Here we search for the biaxial strain in the (001) plane that gives Si2GeO6 (C222) a density of 2.90 g/cm³, with a tolerance of 0.01 g/cm³, by running MACE-MPA-0+D3(BJ) calculations in MACE 0.3.16. Runs are available at -3, -1.5, 0, +1.5 and +3 % and at no other settings.

Our starting point is 0 %, which gives 2.83 g/cm³.

The value so far is too low. We know that stretching a crystal usually lowers its density, so the next setting to try is -1.5 %. It gives 2.87 g/cm³.

Drawing a straight line through the last two results, we expect the target near -2.6 %. We run at -3 %, the closest setting we can use, and get 2.90 g/cm³.

This result is close enough to the target, so the search stops after three runs.